This search looks for the biaxial strain in the (010) plane at which the mean nearest-neighbour distance of ZrHf2TiO8 (Cmmm) comes to 2.023 Å, within 0.002 Å. Each run uses PET-OMat-S in UPET 0.3.1. Only the values -2.4, -1.2, 0, +1.2 and +2.4 % can be sampled in the calculations.

The starting point is 0 %. It gives 2.036 Å. The value so far is too high. We know that stretching a crystal usually moves its atoms apart. The next run therefore used -2.4 %. It gave 2.008 Å.

A straight line through the last two runs reaches the target at about -1.1 %. The nearest available setting is -1.2 %, which gives 2.024 Å. This is within the tolerance of the target. The search ends here.